### The volume per atom of ZrHf3N2 (Amm2) as a function of strain along [001] under uniaxial stress

Calculations with PBEsol in VASP are used to answer one question: at which strain along [001] under uniaxial stress does ZrHf3N2 (Amm2) reach a volume per atom of 15.40 Å³, within 0.02 Å³? Runs can only be made at -2.4, -1.2, 0, +1.2 and +2.4 %.

Our first run is at -2.4 %. It yields 15.00 Å³.

Here the result is too low. Since stretching a crystal usually gives it more volume, we can tell where to look rather than guess. The next run uses 0 %, and it yields 15.20 Å³.

A linear estimate from the last two runs puts the target at about +2.4 %. The closest setting we can use is +2.4 %, and it gives 15.41 Å³.

We are now within the tolerance, and the search is complete.